This entry records a search among 10 crystals of space group I4_1/amd that contain germanium for one with a maximum atomic spin moment of 3.1 μB, to within 0.1 μB. Candidates are calculated one after another using PBE in VASP.

From previous calculations, the following values of the volume per atom are known for the candidates.

| candidate | volume per atom (Å³) |
|---|---|
| LuCo9Ge2 | 12.6 |
| YFe8CoGe2 | 13.4 |
| LiMn2Ge3 | 14.1 |
| LaMnGe2 | 21.0 |
| Mn2GeSn3 | 21.1 |
| LuFe9Ge2 | 13.2 |
| SrMn9Ge2 | 13.7 |
| BaFe9Ge2 | 14.3 |
| MnCuPdGe | 14.4 |
| Cu2GeO4 | 11.8 |

In earlier work on crystals of space group I4_1/amd that contain germanium, crystals with a larger volume per atom have mostly shown a larger maximum atomic spin moment. The next candidate is chosen with this in mind.

1. First, LiMn2Ge3 was calculated, giving 2.7 μB.
2. The value lies below the target. The next calculation was for MnCuPdGe, which has a larger volume per atom (14.4 Å³), and the result was 3.1 μB.

The result matches the target of 3.1 μB, so this is the crystal that was looked for. The search took two runs.